Target volume per atom of SrCaZn5Ni5 (Cmm2): search over strain along [100] under uniaxial stress

The strain along [100] under uniaxial stress at which the volume per atom of SrCaZn5Ni5 (Cmm2) comes to 16.11 Å³, within 0.02 Å³, is sought. Calculations were performed with MACE-MPA-0 in MACE. No settings other than -3, -1.5, 0, +1.5 and +3 % were considered in the calculations.

The search is started at 0 %, where 16.00 Å³ is obtained. The next run used +3 %, which gave 16.24 Å³. This setting was chosen on the side indicated by physics, since stretching a crystal usually gives it more volume and the preceding value was too low. A straight line through the last two runs reaches the target at about +1.4 %. The nearest available setting is +1.5 %, which gives 16.12 Å³. The deviation from the target is within the tolerance. The search was therefore closed.